The goal is a volume per atom of 22.15 Å³ for YPt (Pnma), with a tolerance of 0.01 Å³, and the setting we vary is the strain along [001] under uniaxial stress. Each run is an r2SCAN calculation in VASP. Runs exist for -2.4, -1.2, 0, +1.2 and +2.4 %. Those are the only settings we can pick from.

The first run, at 0 %, gives 22.09 Å³.

The value so far is too low. We know that stretching a crystal usually gives it more volume, so the next setting should lie on the side that corrects this. That points to +2.4 %, which gives 22.23 Å³.

A linear estimate from the last two points puts the target near +1.0 %. So we go to +1.2 %, the closest available setting, and get 22.15 Å³.

That meets the target of 22.15 Å³ within the tolerance. The search took three runs in total.